The volume per atom of BaPt5 (P6/mmm) should come to 19.357 Å³, within 0.040 Å³. The biaxial strain in the (0001) plane that achieves this is sought with PBE in VASP. The available settings are -1.5, -0.75, 0, +0.75 and +1.5 %, and nothing in between can be run.

Starting at 0 % yields 19.735 Å³. Because stretching a crystal usually gives it more volume, a value that is too high calls for a move toward -0.75 %. There the result is 19.557 Å³.

From the last two runs, a linear estimate gives roughly -1.59 %. -1.5 % is the nearest setting on offer, and it yields 19.378 Å³. Close enough to 19.357 Å³. The search stops after three runs.